Using VASP at the sX-LDA level, we search for the pressure at which the band gap of H11C23S2O2F5 (P-1) equals 1.809 eV within 0.006 eV. Structural relaxation preceded the present calculations and was carried out with rVV10. The available runs are restricted to settings of 0, 0.5, 1, 1.5 and 2 GPa.

An initial calculation at 2 GPa yields 1.689 eV.

A result that is too low at the outermost setting leaves only one direction open. The subsequent run therefore used 1 GPa, for which the value was 1.736 eV.

A linear estimate based on the last two runs places the target near -0.55 GPa. The closest available setting is 0 GPa, which yields 1.811 eV.

This value lies within the tolerance, and the search therefore ends after three runs.